Using r2SCAN in VASP 6.6.1, we search for the strain along [100] under uniaxial stress at which the volume per atom of AlCoCuW (P4mm) lies within 0.005 Å³ of 12.689 Å³. The setting cannot be varied freely here, because results can be obtained at -1, 0, +1 and +2 % and at no other values.

Our first run is made at 0 %, and it gives 12.656 Å³.
So far the value is too low. Since stretching a crystal usually gives it more volume, the next setting should lie on the side that corrects this, and we therefore try +1 %, which gives 12.690 Å³.
Since this is close enough to the target of 12.689 Å³, no further runs are needed.